Progress on adjusting pressure to bring the lattice parameter a of ZrHfSi2O8 (I-4m2) to a target value

At which pressure does ZrHfSi2O8 (I-4m2) reach a lattice parameter a of 6.54 Å, within 0.01 Å? We settle this with r2SCAN calculations done in the unnamed code. The setup allows runs at 0, 3, 6 and 12 GPa only, and nothing in between.

A first run at 12 GPa yields 6.49 Å.

Our current value was too low. Physics helps here: pressure usually shortens the lattice parameters. That fixes the side of the next setting, 3 GPa, and the run there gave 6.57 Å.

Taking a straight line through the last two runs, we expect the target near 6.4 GPa. The run at 6 GPa, the nearest setting available, gives 6.54 Å.

This lies close enough to the target value of 6.54 Å, so no further runs are needed.